We have 12 crystals that contain zinc. We want one with an elastic constant C44 of 66 GPa, give or take 3 GPa. Each candidate is calculated separately with rev-vdW-DF2 in VASP.

Here is the volume per atom of each candidate. We know these from earlier calculations.

```
candidate    structure  volume per atom (Å³)
ZnO        zinc blende                12.116
ZnTe       zinc blende                28.892
ZnO           P4_2/mnm                12.690
ZnSnS2             R3m                24.869
YZn          CsCl type                22.326
Zn3Mo       Cu3Au type                14.188
MgZnCl4          P-4m2                24.906
Zn3H4O5          P-3m1                 8.578
Mg3ZnI8          P-3m1                33.633
ZnSnSeS            R3m                26.100
MgZn3I8          P-3m1                32.528
TiZn3       Cu3Au type                14.785
```

Earlier results give us a hint for crystals that contain zinc. Those with a larger volume per atom mostly have a lower elastic constant C44. We let this guide the choice. The first candidate is ZnTe. Its elastic constant C44 comes out at 30 GPa. Below target. We go to YZn, with its smaller volume per atom of 22.326 Å³, and get 44 GPa. A linear estimate from the last two points says the volume per atom should be about 12.008 Å³. The closest remaining candidate is ZnO (zinc blende), with 12.116 Å³. Its result is 64 GPa. This is close enough to 66 GPa. So this crystal is the one we wanted.